For NbP (I4_1md), the maximum zone-centre vibration frequency depends on the share of Nb replaced by Ta. The aim is to find the setting that gives 373.90 cm⁻¹ within a tolerance of 1.00 cm⁻¹, and PET-MAD-S 1.6 calculations in UPET are used for this. Calculations can be carried out at the following settings only: 0, 25, 50, 75 and 100 %.

The search is begun at 50 %, where 378.05 cm⁻¹ is found. The value exceeds the target, but one run does not show which way to go. A further run at 100 % is made, and 388.93 cm⁻¹ is obtained. A straight line through the last two runs reaches the target at about 31 %. The nearest available setting is 25 %, which gives 373.40 cm⁻¹. Since this lies within the tolerance, no further run is needed.